The question here is at which share of W replaced by In the lattice parameter a of W (bcc) reaches 3.29 Å, within 0.03 Å. We answer it with PET-MAD-S 1.6 calculations in UPET. The set of settings that can be run is fixed to 0, 25, 50, 75 and 100 %.

At 100 %, the first calculation comes out at 3.75 Å. With the first run at the end of the range already too high, every remaining candidate lies on one side. The workflow picks 75 % and obtains 3.46 Å. Drawing a straight line through the last two points puts the target near 60 %. We run at 50 %, the closest setting we can use, and get 3.30 Å. That is close enough to 3.29 Å, and the search ends after three runs.